This search looked for a crystal among 9 crystals that contain vanadium with a density of states near the Fermi level of 1.14 states/eV per atom, within 0.03 states/eV per atom. The density of states near the Fermi level was computed one candidate at a time, with PBEsol in VASP. Earlier calculations had given the volume per atom for each candidate, as shown in the following table.

```
candidate          volume per atom (Å³)
Zr3VC2N2 (R3m)                     11.4
CaVPbO4 (I4mm)                     12.5
Ti2VCo2Ge (P-6m2)                  13.0
ZrVSnC (P3m1)                      18.8
Ti2TaVSi4 (Pmm2)                   14.2
Ta2VN3 (Amm2)                      10.0
V4Ag5 (I4/mmm)                     15.3
V2SnPbO6 (Fm-3m)                   11.3
V3WAs4 (P-3m1)                     15.0
```

For crystals that contain vanadium, earlier results had shown that a larger volume per atom mostly went with a higher density of states near the Fermi level. The next candidate was chosen with this in mind.

I started with V2SnPbO6, which gave 0.35 states/eV per atom. Because the result was too low, the search turned to a larger volume per atom. V4Ag5, with a volume per atom of 15.3 Å³, gave 0.64 states/eV per atom. The value was too low. The next candidate therefore had a larger volume per atom: ZrVSnC, with 18.8 Å³, which gave 1.15 states/eV per atom. This identified the crystal that had been sought, so no more candidates were checked.